## Biaxial strain in the (001) plane required for a target volume per atom of BAs (zinc blende)

At which biaxial strain in the (001) plane does the volume per atom of BAs (zinc blende) reach 14.23 Å³, within 0.06 Å³? Calculations with PBEsol in GPAW 26.7.0 answer this. Calculations are available only at -3, -1.5, 0, +1.5 and +3 %.

First run: 0 %, with 13.60 Å³. So far the value is too low, and stretching a crystal usually gives it more volume. This points to +1.5 %, which gives 13.90 Å³. By a straight line through the last two results, the target lies at about +3.1 %. Run at the nearest setting, +3 %: 14.20 Å³. This meets the target within the tolerance, and no further runs are needed.